Strain normal to the plane of Si3Sn (P3m1) as a function of biaxial strain in the (0001) plane

Calculations with PW91 in SIESTA were run to find the biaxial strain in the (0001) plane that brings the strain normal to the plane of Si3Sn (P3m1) to 0.3 %, within 0.1 %. Calculations can only be run at -1.6, -0.8, +0.8 and +1.6 %.

Starting at -1.6 %, the calculation yields 0.6 %. Because a crystal that is stretched in a plane usually gets thinner across it, a value that is too high calls for a move toward -0.8 %. The run there gives 0.3 %. This lies within the tolerance, and the search ends here.